The question addressed here is what biaxial strain in the (100) plane gives NaMnPO4 (Pnma) a volume per atom of 12.25 Å³, within 0.01 Å³. It is answered by a sequence of CHGNet 0.3.0 calculations in the chgnet package. Calculations are available only at the following settings: -1.5, -1, -0.5 and 0 %.

At -1.5 %, the initial calculation yields 12.19 Å³. So far the result is too low. It is known that stretching a crystal usually gives it more volume. The search therefore moves to -1 %, which yields 12.25 Å³. The result is within the tolerance, so no further run is needed. In total, two runs were made.